For Pd (fcc), the aim is to find the share of Pd replaced by Au at which the mean nearest-neighbour distance comes to 2.83 Å, within 0.01 Å, using PBE calculations in Quantum ESPRESSO. Only the settings 0, 25, 50, 75 and 100 % were available for the runs.

First, 50 % is tried, giving 2.86 Å. One run does not reveal in which direction a lower value lies, so a second run is made at 75 %. The result is 2.90 Å.

Linear estimation from the last two runs gives about 31 %. Of the available settings, 25 % lies nearest, and it yields 2.83 Å. With this value inside the tolerance, the search is complete after three runs.